Here I try to find, out of 15 crystals that contain sodium, one whose shear modulus is 5 GPa within 1 GPa. Each candidate is calculated separately with PET-OMAD-S in UPET. I list below the volume per atom of each candidate, as known from earlier calculations.

```
candidate     structure  volume per atom (Å³)
NaLaAl2As2           Pm                  23.9
NaAu2       cubic Laves                  19.7
Na2Li4HgPb       P4/mmm                  20.4
Na4HF3            Pm-3m                  12.8
NaF           rock salt                  12.6
NaLiSc2Te4       P4/mmm                  25.5
Na3PSe4           I-43m                  23.6
Na3LiCl4          P-43m                  26.8
NaLi2Rh3O6         C2/m                   9.9
NaCaI3             Pnma                  38.0
Na3LuY2S6          C2/m                  21.8
Na3LiBr4          P-43m                  32.0
CsNa2          P6_3/mmc                  53.8
NaZnAs           P4/nmm                  20.0
NaTlO2             R-3m                  13.5
```

In earlier results for crystals that contain sodium, the shear modulus mostly falls as the volume per atom rises, so a larger volume per atom points to a lower shear modulus. I picked candidates on that basis.

My first calculation is for NaLiSc2Te4 and gives 28 GPa. The result is too high. I move to a larger volume per atom and try NaCaI3 (38.0 Å³), which gives 5 GPa. It matches the target of 5 GPa, so the search ends with this crystal.